Here we search for the strain along [100] under uniaxial stress that gives CoIr3Ru2 (Amm2) a maximum atomic spin moment of 0.628 μB, within 0.007 μB. Each run is a calculation with LDA in SIESTA. Before these calculations, the crystal structures had been relaxed with a different method, PBEsol. For this question, the runs are limited to -2, -1, 0, +1 and +2 %. Other settings cannot be computed here.

We start at 0 % and get 0.558 μB. Too low. To see which way the value moves, we need a second run, this time at -2 %. It gives 0.496 μB. If we draw a straight line through the last two results, it hits the target at about +2.3 %. We run the nearest available setting, +2 %, and get 0.630 μB. Good, that lies within the tolerance of the target value. The search ends here.

Below you will find all of the runs above, listed in the order in which they were done.

| strain (%) | max. spin moment of an atom (μB) |
|---|---|
| 0 | 0.558 |
| -2 | 0.496 |
| 2 | 0.630 |